Using PBE+D3(BJ) in VASP 6.6.1, we work through 13 crystals that contain hafnium, one at a time, in search of a formation energy of -1.06 eV/atom within 0.02 eV/atom. The following table shows the mean nearest-neighbour distance of each candidate, taken from earlier calculations.

\begin{tabular}{lrr}
\hline
candidate & structure & mean nearest-neighbour distance (Å) \\
\hline
HfNbMoS6 & P3m1 & 2.47 \\
Hf3Ti2Te4Se6 & P3m1 & 2.68 \\
ZrHfTeSeS2 & P3m1 & 2.62 \\
Hf3TeSe2S3 & C2/m & 2.62 \\
ZrHfTaSe6 & P312 & 2.62 \\
HfTiSe4 & C2/m & 2.58 \\
Hf4Te4SeS3 & P3m1 & 2.66 \\
Hf3Nb2Te10 & P-3m1 & 2.84 \\
Zr2Hf3Se10 & P-3m1 & 2.67 \\
HfNbS4 & P-3m1 & 2.50 \\
ZrHf2Se3S3 & P3m1 & 2.60 \\
HfNCl & Pmmn & 2.28 \\
ZrHfSe2S2 & P3m1 & 2.59 \\
\hline
\end{tabular}

For crystals that contain hafnium, earlier results link a larger mean nearest-neighbour distance to a mostly higher formation energy, and the search relies on this link.

The search starts at HfTiSe4, whose formation energy is -1.21 eV/atom. We continue with Hf4Te4SeS3, whose mean nearest-neighbour distance is larger at 2.66 Å, because the last result is too low. This yields -1.20 eV/atom. To bring the result up, we take a crystal with a larger mean nearest-neighbour distance, namely Hf3Ti2Te4Se6 at 2.68 Å. Its result is -1.06 eV/atom. With this value within the tolerance, the search has found its crystal after three runs.